## A beginner's guide to choosing among crystals that contain sodium by minimum direct gap

Our question: among 12 crystals that contain sodium, which one has a minimum direct gap of 3.92 eV, to within 0.20 eV? Each candidate is calculated separately with HSE06@PBE in GPAW. The structures used here were relaxed beforehand with PBE, another method. Before starting, it helps to list what we already know: the mean atomic mass of every candidate.

| candidate | structure | mean atomic mass (u) |
|---|---|---|
| Na2ZrWCl6 | P-3m1 | 53.37 |
| NaNbO3 | R3c | 32.78 |
| RbNa3F4 | Cmmm | 28.80 |
| NaAlAsI | Fmmm | 62.95 |
| NaLaSn2O6 | P4/mmm | 49.53 |
| NaHF2 | R-3m | 15.50 |
| Na2Si2O5 | Ccc2 | 20.24 |
| K2NaCl3 | P-3m1 | 34.59 |
| Na3TaNb2O9 | P-3m1 | 38.65 |
| Na3Ta2NbO9 | P-3m1 | 44.52 |
| NaLaZr2O6 | Imm2 | 44.03 |
| Na3SbSe3 | P2_13 | 61.09 |

Earlier results tell us something helpful about crystals that contain sodium: those with a higher mean atomic mass mostly have a smaller minimum direct gap. We let this guide the search.

The first candidate is Na2Si2O5, and its minimum direct gap comes out as 6.19 eV. To bring the value down toward the target, we try K2NaCl3, with a higher mean atomic mass of 34.59 u. The result is 6.25 eV. The result for K2NaCl3 moved away from the target, against the rule of thumb. So the mean atomic mass is not all that counts, and we go on with the search. We are above the target, so we go to NaLaSn2O6, whose mean atomic mass of 49.53 u is higher. This gives 3.48 eV. If the mean atomic mass and the result were linked by a straight line, the target would sit at about 47.16 u. We choose Na3Ta2NbO9, whose mean atomic mass of 44.52 u is closest, and get 4.03 eV. This crystal matches the target closely enough, and the search is complete.